### Picking out one of the films with (10-10) faces by its surface energy

Out of 11 films with (10-10) faces, which one has a surface energy of 0.976 J/m² within 0.090 J/m²? Candidates are calculated one at a time with PET-OMAD-S in UPET 0.3.1 to answer this. The table below lists the mean nearest-neighbour distance for each candidate, taken from earlier calculations.

| candidate | crystal structure | film | mean nearest-neighbour distance (Å) |
|---|---|---|---|
| TaCu(10-10) | R-3m | 5.7 Å | 2.6319 |
| LiGaS2(10-10) | P-3m1 | 9.2 Å | 2.4347 |
| Sc2GaN3(10-10) | P-3m1 | 5.5 Å | 1.9514 |
| ZnO(10-10) | wurtzite | 5.7 Å | 1.8731 |
| MgSc2N(10-10) | P6_3/mmc | 13.9 Å | 2.3976 |
| TiWC2(10-10) | R-3m | 3.5 Å | 2.0389 |
| ScRuGe(10-10) | P-62m | 5.9 Å | 2.5447 |
| LiAuSn2(10-10) | P-3m1 | 14.9 Å | 2.6971 |
| Na3Bi(10-10) | P6_3/mmc | 14.0 Å | 3.0509 |
| MnBe2(10-10) | P6_3/mmc | 7.1 Å | 2.0903 |
| CuSn(10-10) | NiAs type | 10.6 Å | 2.5563 |

The choice of candidates is guided by earlier results for films with (10-10) faces, in which a larger mean nearest-neighbour distance has mostly gone together with a lower surface energy. Starting with MgSc2N(10-10), the calculation gives 1.345 J/m². That is too high, so the next candidate should have a mean nearest-neighbour distance that is larger: CuSn(10-10), with 2.5563 Å. It gives 0.887 J/m². This crystal fits the requirement, so no further candidates need to be checked.